9 crystals that contain ruthenium. Looking for a mean nearest-neighbour distance of 2.52 Å (within 0.03 Å). One calculation per candidate, PET-OMat-S in UPET 0.3.1. Table of candidates with their known mean atomic mass:

<table>
<tr><th>candidate</th><th>mean atomic mass (u)</th></tr>
<tr><td>Ag2Ru (antifluorite)</td><td>105.60</td></tr>
<tr><td>FeCoRuGe (R-3m)</td><td>72.12</td></tr>
<tr><td>Ru6GeSn (R-3m)</td><td>99.72</td></tr>
<tr><td>AlAgPtRu (P4_2/mmc)</td><td>107.75</td></tr>
<tr><td>CoNi2RuSi8 (Cmmm)</td><td>41.84</td></tr>
<tr><td>Nb2RuWO8 (Cmm2)</td><td>49.89</td></tr>
<tr><td>HfRuSi (P-62m)</td><td>102.55</td></tr>
<tr><td>Sc3RuC4 (Immm)</td><td>35.50</td></tr>
<tr><td>RhRu9 (P-6m2)</td><td>101.25</td></tr>
</table>

Among crystals that contain ruthenium, earlier results link a higher mean atomic mass to a larger mean nearest-neighbour distance in most cases. The choice follows this. Started with RhRu9. Got 2.65 Å. Over target, so lower mean atomic mass next. Candidate Ru6GeSn, mean atomic mass 99.72 u. Result: 2.54 Å. This is the one. We stop here.